We search 16 crystals of two elements for a transverse speed of sound of 2.59 km/s, allowing 0.07 km/s either way. One candidate at a time, the transverse speed of sound is calculated with SevenNet-l3i5 in SevenNet 0.13.0. For every candidate, the mean atomic mass is known in advance and listed below.

```
candidate,structure,mean atomic mass (u)
SrAl2,cubic Laves,47.19
Au3Pt,Cu3Au type,196.50
NiP2,C2/c,40.21
CrH2,fluorite,18.00
NbP,rock salt,61.94
ZrIr3,Cu3Au type,166.97
W2Mo5,C2/m,121.06
Co2Cu3,R-3m,61.70
SiGe5,P2/m,65.21
CuO,rock salt,39.77
Ni2Cu3,C2/m,61.60
NbMo,CsCl type,94.43
Ti2Ni,antifluorite,51.48
SnSe,rock salt,98.84
TaIr3,Cu3Au type,189.40
AgMo3,Cmmm,98.93
```

Earlier results for crystals of two elements show that those with a higher mean atomic mass mostly have a lower transverse speed of sound. We use this to guide the choice among the candidates.

Our first calculation is for ZrIr3, with a result of 2.43 km/s. Too low. The next candidate should have a lower mean atomic mass, so we pick W2Mo5, with 121.06 u, and get 2.10 km/s. Here the rule of thumb did not hold, since W2Mo5 moved the result away from the target. The mean atomic mass is only part of the picture, and the search continues. We are too low, which points to a crystal with a lower mean atomic mass. With 65.21 u, SiGe5 fits, and it gives 2.60 km/s. This crystal matches the target of 2.59 km/s, so the search ends after three runs.